How the lattice parameter a of CuAuSn2 (R3) depends on share of Au replaced by Pd

The target is a lattice parameter a of 7.1474 Å for CuAuSn2 (R3), within 0.0100 Å. I varied the share of Au replaced by Pd and calculated each setting with PBEsol in VASP 6.6.1. I can only run it at 0, 33.3, 66.7 and 100 %.

I started at 0 %. That gives 7.3583 Å.

My first run sat at the very end of the available settings. Its value came out too high. So the search can only move in one direction. I ran 33.3 % next. The result is 7.2415 Å.

The linear estimate from the last two runs is about 60 %. I used 66.7 %, the closest setting, and got 7.1463 Å.

That is close enough to the target of 7.1474 Å, and I stopped there.